### Selecting from films that contain chlorine by their electron affinity

Which of 15 films that contain chlorine has an electron affinity of 0.7 eV, within 0.1 eV? We calculate the electron affinity for one candidate at a time with LAK in VASP. The crystal structures had been relaxed with PBEsol before these calculations.

Before starting, we gather the band gaps of the candidates from earlier calculations, as shown in the table below.

```
candidate	crystal structure	film	band gap (eV)
BaCaH2Cl2(100)	–	9 Å, Ca at the surface	4.49
AgBi2S3Cl(010)	P2_1/m	9.9 Å	1.51
Ge4Cl(0001)	–	13 Å, H-capped, Cl at the surface	0.76
Li4PCl(11-20)	R-3m	10.5 Å	1.64
Cs2BrCl(11-20)	R-3m	7.5 Å	4.32
LiAg2BrCl2(11-20)	P3m1	5.8 Å	2.64
BaSrH2Cl2(100)	–	9 Å, Sr at the surface	4.55
RbCl(110)	CsCl type	11.0 Å	5.13
NaCl(110)	rock salt	4.0 Å	5.25
PbCl2(100)	Pnma	15.1 Å	3.35
Sr2ICl3(010)	–	13 Å, I at the surface	4.21
BaHCl(100)	–	9 Å, Ba at the surface	4.15
LiCl(001)	rock salt	10.2 Å	6.79
Al2Ga2P3Cl3(100)	–	10 Å, P at the surface	1.95
SrCl2(010)	–	13 Å, Cl at the surface	5.60
```

For films that contain chlorine, earlier results suggest that the electron affinity is mostly smaller where the band gap is larger. We let this guide the search. Our first choice is Sr2ICl3(010). Its electron affinity is 2.7 eV. The value is too high. SrCl2(010) has a larger band gap, namely 5.60 eV, so it comes next, giving 2.4 eV. To bring the result down, we choose LiCl(001), whose band gap is larger at 6.79 eV. The calculation gives 0.8 eV. With 0.8 eV, LiCl(001) meets the target of 0.7 eV, and the search ends after three runs.